The goal is the pressure at which Lu (hcp) has a volume per atom of 25.815 Å³, to within 0.100 Å³. Each run uses PBEsol in VASP. Only 0, 2, 4 and 6 GPa are open to calculation.

The first run, at 0 GPa, gives 27.596 Å³.

Current value: too high. Because pressure lowers the volume per atom, we move to 4 GPa. Result: 25.748 Å³.

That is within the tolerance, so no further run is needed. Total: two runs.

Between the runs, interpolation gives about 3.85 GPa for exactly 25.815 Å³.